The question was at which biaxial strain in the (0001) plane the maximum atomic spin moment of Mn2Te3 (R-3c) came to 3.47 μB, within 0.01 μB. This was answered by r2SCAN calculations in VASP. The crystal structures had been relaxed with PBEsol before these calculations. The runs were limited to -1.6, -0.8, 0, +0.8 and +1.6 %. No other settings were possible.

The series began at 0 %, with a result of 3.51 μB.
Too high. With only one point the direction was not known, so a second run followed at +0.8 %, giving 3.55 μB.
The last two results, joined by a straight line, put the target near -0.80 %. The next run was at -0.8 %, the closest available, and gave 3.47 μB.
The search ended here, since the result was inside the tolerance. Total: three runs.